This example asks at which thickness of a film with (110) faces the minimum direct gap of SiS2 (I-42d) equals 2.076 eV, to within 0.010 eV. We answer it by calculations in the unnamed plane-wave code with LDA. Calculations are available only at the following settings: 5.7, 9.5, 13.3 and 17.1 Å.

At 13.3 Å, the first calculation gives 2.328 eV. This lies above the target. To learn which way the value moves, we add a run at 17.1 Å, and it gives 2.329 eV. The direction was wrong, so we go the other way, to 9.5 Å. The result is 2.270 eV. We are closer now, though not yet there, so we go on in the same direction to 5.7 Å. This gives 2.079 eV. This is within the tolerance of the target, so the search ends here.